The question here is which pressure brings the lattice parameter c of MgCo4Ge (P-6m2) to 4.8495 Å, within 0.0060 Å. I ran MACE-MPA-0 in MACE to find it. The available runs cover 0, 5, 10 and 15 GPa and nothing in between.

Starting at 5 GPa, I obtain 4.8871 Å. With the value too high, I used what is known from physics: pressure usually shortens the lattice parameters. That pointed me to 15 GPa, and the run gave 4.8154 Å. By a linear estimate from the last two runs, the target lies near 10.2 GPa. I run the closest available setting, 10 GPa, and get 4.8480 Å. This lies close enough to the target of 4.8495 Å, and I stopped after three runs.